This search goes through 10 crystals that contain selenium to find one with a density of 2.16 g/cm³, within 0.10 g/cm³. Candidates are calculated one by one with r2SCAN, using VASP.

We already know the mean atomic mass of each candidate. These values are listed here.

```
candidate             mean atomic mass (u)
Na6SeS2 (I4/mmm)                        31
CaMg2Se3 (P-3m1)                        54
Bi4SeS3I4 (Pm)                         127
Ge2Sb2Te4Se (Cm)                       109
MgZn2CdTe2Se2 (Cmm2)                    85
CdPb2Se3 (P-3m1)                       127
Cd3Pb3Se4S2 (P4mm)                     112
Zn5TeSe4 (I-4m2)                        77
Cd2Hg3Te4Se (Cm)                       142
Zn3HgSe2S2 (Pmm2)                       77
```

To decide which candidate to try, we use what is known about crystals that contain selenium. Earlier results show that those with a higher mean atomic mass mostly have a higher density.

First, Ge2Sb2Te4Se is calculated. The result is a density of 5.78 g/cm³. Too high. Following the rule of thumb, we pick Na6SeS2, with a lower mean atomic mass of 31 u. The result is 2.17 g/cm³. The result lies within the tolerance around the target, which makes this crystal the answer to the search.